For HfTi2Nb2N5 (R3m), the strain along [0001] under uniaxial stress giving a mean nearest-neighbour distance of 2.1776 Å, to within 0.0004 Å, was sought through a series of calculations with MACE-MPA-0 in MACE 0.3.16. The available settings were limited to -2, -1, 0, +1 and +2 %, and no runs were made at other values.

At -2 %, the starting point, the result was 2.1756 Å. The value so far was too low. Since stretching a crystal usually moves its atoms apart, the next run used 0 %, which gave 2.1795 Å.

A linear estimate from the last two runs gave about -1.0 %, and the calculation was therefore made at -1 %, the nearest setting, yielding 2.1775 Å. This met the tolerance, and the search stopped after three runs.